### The band gap across crystals that contain cadmium and how to hit a target

We search 13 crystals that contain cadmium for a band gap of 2.0 eV, within 0.1 eV, calculating one candidate after another with PBEsol as implemented in SIESTA 5.4.2. From earlier calculations, we have the following values of formation energy for the candidates.

```
candidate      structure  formation energy (eV/atom)
Be4CdSe4S           Imm2                     −0.7048
K4CdAsP              R3m                     −0.4090
Sr4MgCdSi4O14        P-4                     −3.0122
Cd2Hg2SeO3        P4/mmm                     −0.5666
GaCd2AgS4         Pmn2_1                     −0.5899
BaCdC2S2N2Cl2         Pm                     −0.6807
Mg3CdTeS3           P3m1                     −1.0598
CdSnTeSe            P3m1                     −0.2952
ZnIn4CdSe8            C2                     −0.5625
Mg3CdO4            P-43m                     −2.2674
Li6Ga5Cd            P3m1                     −0.3525
MgZnCd2O4           P3m1                     −1.5440
VCd2SbAs4           Pmm2                      0.1323
```

The choice is guided by earlier results for crystals that contain cadmium: those whose formation energy is higher mostly have a band gap that is smaller.

We begin with CdSnTeSe, whose band gap comes out as 0.0 eV.

That is too low, so we turn to a crystal with a lower formation energy: MgZnCd2O4, whose formation energy is −1.5440 eV/atom. It gives 0.2 eV.

The value falls short, so we move to Sr4MgCdSi4O14, with a lower formation energy of −3.0122 eV/atom, and obtain 3.9 eV.

The last two results, joined by a straight line, suggest a formation energy of about −2.2583 eV/atom. The closest remaining match is Mg3CdO4, with −2.2674 eV/atom, giving 2.0 eV.

That makes it the crystal the search was after, and it ends after four runs.